For SrS (rock salt), the aim is a density of 3.109 g/cm³, within 0.050 g/cm³. The question is what share of Sr replaced by Ca gets there, and PET-MAD-S 1.6 calculations in UPET answer it. Runs are possible at 0, 25, 50, 75 and 100 %, and at no other settings.

The search opens at 100 %, with a result of 2.579 g/cm³. A shortfall at the very edge of the range tells us where not to look. The search therefore continues on the one remaining side with 75 %, which returns 2.859 g/cm³.

The last two points, joined by a straight line, suggest about 53 %. Taking the nearest setting, 50 %, the result is 3.118 g/cm³. Done: 50 % gives 3.118 g/cm³, which meets the target after three runs.